This search looks for the strain along [001] under uniaxial stress at which the transverse strain of ZnCd2Te3 (Cm) comes to −0.169 %, to within 0.030 %. PET-MAD-S 1.6 calculations, run in UPET. The available settings are -1, -0.5, +0.5 and +1 %, and no others can be run.

Run 1: −1 %, result 0.313 %. Current result: too high. Because a crystal that is stretched in one direction usually shrinks across it, +0.5 % is the setting to try next. The run gives −0.178 %. That meets the target of −0.169 % within tolerance. Search closed after two runs.